## Searching crystals with the half-Heusler structure for a given minimum optical phonon frequency

Using PBEsol in VASP, I calculate the minimum optical phonon frequency of 13 crystals with the half-Heusler structure one by one until one comes to 185 cm⁻¹, within 4 cm⁻¹.

Earlier calculations give the mean nearest-neighbour distance for each candidate, as listed here.

| candidate | mean nearest-neighbour distance (Å) |
|---|---|
| VOsSb | 2.6054 |
| MgAgSn | 2.7893 |
| NbCoPb | 2.5883 |
| PtReSb | 2.6661 |
| ScAuSi | 2.6492 |
| FeNiSb | 2.4953 |
| MnPtSb | 2.6586 |
| CoNiSi | 2.2908 |
| ScAuGe | 2.6846 |
| AlCoPt | 2.4887 |
| HfRhAs | 2.6004 |
| ScAuSn | 2.7799 |
| BaICl | 3.3767 |

In earlier results for crystals with the half-Heusler structure, the mean nearest-neighbour distance and the minimum optical phonon frequency mostly move in opposite directions: a larger mean nearest-neighbour distance usually means a lower minimum optical phonon frequency. I let this guide the search.

Starting with AlCoPt, I find 198 cm⁻¹. I need a lower value, so I go to a crystal with a larger mean nearest-neighbour distance. For NbCoPb, with 2.5883 Å, I get 182 cm⁻¹. This is the crystal I was after, which ends the search.